Tuning the bulk modulus of MgAl2O4 (spinel) through the share of Al replaced by Ga

For MgAl2O4 (spinel), the bulk modulus is to be brought to 191 GPa, within 1 GPa, by varying the share of Al replaced by Ga. Calculations with r2SCAN in VASP supply the values. Results can be obtained at 0, 25, 50, 75 and 100 %, but not at intermediate settings.

Run one is made at 25 % and gives 200 GPa.

The value is above the target, but the direction of change is not yet known. At 75 %, a second run gives 191 GPa.

The target was 191 GPa. This result is within the tolerance, so no further run is needed.